I have 8 crystals of space group Cm that contain selenium to choose from and want one with a band gap of 0.4 eV, within 0.1 eV. The band gap is calculated with WC in FLEUR MaX-R8.1, candidate by candidate. All structures come from an earlier relaxation with r2SCAN.

The mean atomic mass of each candidate is already known and is listed below.

| candidate | mean atomic mass (u) |
|---|---|
| Cd2SeS | 84 |
| Zn4TeSeS2 | 67 |
| Ge6Te5Se | 96 |
| CaMg3Se4 | 54 |
| Mg2Cd2Te3Se | 92 |
| ZnHgSe2 | 106 |
| Hg2SeS | 128 |
| Zn2SeS | 60 |

For crystals of space group Cm that contain selenium, earlier results suggest that the band gap is mostly smaller where the mean atomic mass is higher. I let this guide the search. For Hg2SeS, the first crystal I calculate, the result is 0.0 eV. The value falls short of the target, so I move to ZnHgSe2, whose mean atomic mass of 106 u is lower. The calculation gives 0.0 eV. The result lies below the target. Next I take Mg2Cd2Te3Se, with a lower mean atomic mass of 92 u, and obtain 1.1 eV. A straight line through the last two results puts the target at a mean atomic mass of about 101 u. Of the crystals left, Ge6Te5Se comes nearest, with 96 u, and it gives 0.4 eV. This is the crystal I was looking for, so the search ends here.